### Tuning the in-plane stress of Zr3HfN4 (P4/mmm) by biaxial strain in the (001) plane

This search concerned the biaxial strain in the (001) plane needed for Zr3HfN4 (P4/mmm) to reach an in-plane stress of 10.72 GPa, within 1.00 GPa. The in-plane stress was calculated with PET-MAD-S 1.6, using UPET. The calculations were restricted to the settings -2.4, -1.2, +1.2 and +2.4 %, and no other values were accessible.

A first run was made at -2.4 % and gave -15.13 GPa. The result up to this point had been too low. As more stretching needs more tensile stress, -1.2 % lay on the side that should correct this, and it gave -6.98 GPa. Drawing a straight line through the last two results placed the target near +1.4 %. The closest setting available was +1.2 %, and it gave 5.97 GPa. A linear estimate from the last two runs put the target at about +2.1 %, so the next run was made at the nearest available setting, +2.4 %. It gave 11.10 GPa. This met the target within the tolerance, which concluded the search.